We looked for the strain along [001] under uniaxial stress that brings the minimum direct gap of WN2 (Fd-3m) to 0.688 eV (tolerance 0.004 eV), calculating with PBE in VASP 6.6.1. The settings open to us are limited to 0, +1.5, +3 and +4.5 %.

At 0 % the result is 0.711 eV. Starting from an extreme setting gave a value above the target. That leaves only the settings on one side, and +1.5 % comes next, at 0.686 eV.

That meets the tolerance, and the search finishes after two runs. By interpolation, the value 0.688 eV itself lies at about +1.38 %.